Tuning the mean nearest-neighbour distance of Ga2InAs3 (I-4m2) by biaxial strain in the (001) plane

At which biaxial strain in the (001) plane does the mean nearest-neighbour distance of Ga2InAs3 (I-4m2) reach 2.5573 Å, within 0.0020 Å? PBE calculations in GPAW are used to find out. Runs are restricted to -1.2, 0, +1.2 and +2.4 %, with no intermediate settings possible.

At 0 %, the first calculation yields 2.5357 Å. Because stretching a crystal usually moves its atoms apart, a value that is too low points to +2.4 % as the next setting. That run gives 2.5586 Å. The tolerance is met, and the search concludes. Between the runs, interpolation gives about +2.26 % for exactly 2.5573 Å.